Using PBE in SIESTA, candidates from 12 crystals of four elements are calculated one after another to find a maximum zone-centre phonon frequency without LO shift of 685 cm⁻¹, within 20 cm⁻¹.

From earlier calculations, the mean nearest-neighbour distances of the candidates are as follows.

```
candidate           mean nearest-neighbour distance (Å)
TaNbCN (Pmm2)                                    2.2385
Sr2BN2Cl (R-3m)                                  2.0536
Cs2NaBiF6 (Fm-3m)                                2.4947
La4SeSO4 (P2/m)                                  2.5590
AlPtIrAs (Pmn2_1)                                2.5482
La2AgAu4Sn (R-3m)                                3.0650
AlInBiP (Pmm2)                                   2.5894
AlGaInSb3 (P3m1)                                 2.7481
Al2GaSb2As (Imm2)                                2.5737
BaSrTi2O6 (P4/mmm)                               2.1447
Na4Cd2CS2 (P4/mmm)                               2.6325
Cs2YInBr6 (Fm-3m)                                3.0920
```

For crystals of four elements, earlier results point to a link: a larger mean nearest-neighbour distance usually comes with a lower maximum zone-centre phonon frequency without LO shift. The search uses this as a guide.

Starting with Sr2BN2Cl, the calculation gives 1742 cm⁻¹. With the result too high, AlGaInSb3 is chosen for its larger mean nearest-neighbour distance of 2.7481 Å. It yields 305 cm⁻¹. Drawing a straight line through the two latest results gives a mean nearest-neighbour distance of about 2.5644 Å. Among the remaining crystals, La4SeSO4 (2.5590 Å) is nearest, with a result of 459 cm⁻¹. A straight line through the last two results puts the target at a mean nearest-neighbour distance of about 2.2815 Å. Of those left, TaNbCN comes nearest (2.2385 Å), and it gives 622 cm⁻¹. The last two results, joined by a straight line, point to a mean nearest-neighbour distance near 2.1146 Å. Next is BaSrTi2O6, whose mean nearest-neighbour distance of 2.1447 Å is closest, and it gives 687 cm⁻¹. Here the search stops, since this crystal meets the target within the tolerance.